### Which biaxial strain in the plane normal to [001] gives Cs2AgBiBr6 (Fm-3m) the right energy above the undeformed crystal

The question here is at which biaxial strain in the plane normal to [001] the energy above the undeformed crystal of Cs2AgBiBr6 (Fm-3m) reaches 8.2 meV/atom, within 0.4 meV/atom. We'll answer it with PBEsol calculations in the unnamed code. Keep in mind that the choices are +0.75, +1.5, +2.25 and +3 %. We can't do a run at any other setting.

The first run, at +1.5 %, gives 2.2 meV/atom.

The value so far is too low, and we know that the energy rises as the crystal is deformed further. That points us to +2.25 %, which gives 4.8 meV/atom.

The last step helped but fell short. Going on to +3 %, we get 8.2 meV/atom.

So we're within the tolerance, and that ends the search.